Selection among crystals that contain cadmium by Debye temperature

A crystal with a Debye temperature of 234.6 K within 5.0 K is sought among 14 crystals that contain cadmium. The calculations, performed one candidate at a time, employ PET-MAD-S 1.6 in UPET.

The table below lists the previously known mean atomic mass of each candidate.

```
candidate     structure  mean atomic mass (u)
ZnCdTe2          Pmc2_1                 108.2
CdZnS2           Pmc2_1                  60.5
MgCdTeSe           P3m1                  85.8
ZnCd3TeSe2S          Pm                  90.0
ZrCd3        Cu3Au type                 107.1
CdSnPb2S4        P4/mmm                  96.7
Mg10TlCd             C2                  46.7
ZnCdSeS            P3m1                  72.2
ZnCd3SeS3            Pm                  72.2
CdSb2            P2_1/m                 118.6
CdAu4              R-3m                 180.1
CdSiB4             Pmmm                  30.6
CdAg2Au           P-3m1                 131.3
CdHgTeSe            R3m                 129.9
```

Among crystals that contain cadmium, previous calculations indicate that a higher mean atomic mass generally accompanies a lower Debye temperature, and the selection is made accordingly. The initial candidate, ZnCd3TeSe2S, returns a Debye temperature of 202.1 K. This result is too low, so a crystal with a lower mean atomic mass is chosen next: ZnCdSeS, with a mean atomic mass of 72.2 u. It gives 237.5 K. Its result meets the target of 234.6 K, so this is the crystal that was looked for.